The aim is to find the biaxial strain in the (010) plane at which the density of SiSn (Pmma) reaches 4.56 g/cm³, within 0.01 g/cm³, using GFN1-xTB calculations in tblite 0.8.0. The available settings are -3, -2, -1 and 0 %, and runs at settings in between are not possible.

A first run at 0 % comes out at 4.48 g/cm³.

The value so far is too low. Because stretching a crystal usually lowers its density, the next run uses -2 %, which gives 4.56 g/cm³.

With this result inside the tolerance, no further runs are needed.